At which strain along [001] under uniaxial stress does the density of YScInN3 (Imm2) come to 6.27 g/cm³, within 0.01 g/cm³? Calculations with MS2 in VASP 6.6.1 are used to answer this. No runs can be made at settings other than -1.5, -0.75, 0, +0.75 and +1.5 %.

Starting at 0 %, the result is 6.24 g/cm³.

So far the result is too low. It is known that stretching a crystal usually lowers its density. This points to −0.75 % as the next setting, and it gives 6.27 g/cm³. This meets the target within the tolerance. The search ends after two runs.